Goal: a band gap of 1.24 eV, within 0.06 eV, among 8 crystals of space group C2 that contain fluorine. One candidate per run, calculated with r2SCAN in VASP.

The following volumes per atom come from earlier calculations on the candidates.

```
candidate    volume per atom (Å³)
Sc2In2N3F3                   13.6
Al4N3F3                       9.6
Sc2In2P3F3                   20.4
Sc2In2Sb3F3                  25.6
Sc2In2As3F3                  22.0
MgZnFe2F10                   12.3
MgV2ZnF10                    12.3
MgZnCo2F10                   12.0
```

For crystals of space group C2 that contain fluorine, the band gap is mostly smaller where the volume per atom is larger, according to earlier results. The next candidate is chosen on this basis. The first candidate is MgV2ZnF10, with a band gap of 0.99 eV. Too low. A candidate with a smaller volume per atom is next, MgZnCo2F10 (12.0 Å³), which gives 1.22 eV. This crystal is the one sought, and the search ends.